Search among crystals of four elements for a target band gap

The target is a band gap of 2.29 eV, within 0.09 eV. The candidates are 10 crystals of four elements. Each run uses LDA in CP2K on one candidate. The crystal structures had been relaxed with PBEsol before these calculations.

Each candidate appears below with its known mean atomic mass.

| candidate | structure | mean atomic mass (u) |
|---|---|---|
| K2Na2I2O | I4/mmm | 56.3 |
| Ga2Ag2SeS3 | P1 | 66.3 |
| Ti2AlNi2Sb | R3m | 60.3 |
| YSc2Ga3N6 | P3m1 | 39.3 |
| Na2Ga2Te3Se | Fmm2 | 80.9 |
| InGaZnO4 | R3m | 44.8 |
| In8Sb3As2P3 | Pm | 95.4 |
| KTi2AlO6 | Amm2 | 25.8 |
| CaTi2GeO6 | Fm-3m | 30.4 |
| Sc2Ni2SnTe | R3m | 75.6 |

The choice of candidates is guided by earlier results. For crystals of four elements, those with a higher mean atomic mass mostly have a smaller band gap. Na2Ga2Te3Se is calculated first. It gives 0.26 eV. The value is below the target. The next candidate should have a lower mean atomic mass. YSc2Ga3N6 has 39.3 u, and it gives 0.66 eV. This is below the target. The next crystal is KTi2AlO6, whose mean atomic mass of 25.8 u is lower. It gives 2.91 eV. A linear estimate gives about 29.5 u for the mean atomic mass. Among the remaining crystals, CaTi2GeO6 at 30.4 u is nearest. It gives 1.84 eV. The mean atomic mass of the wanted crystal is expected between 25.8 u and 30.4 u. This follows from the results so far and the rule used in the search. No untried candidate falls between these values. The search closes after four runs. The nearest result is that of CaTi2GeO6, at 1.84 eV.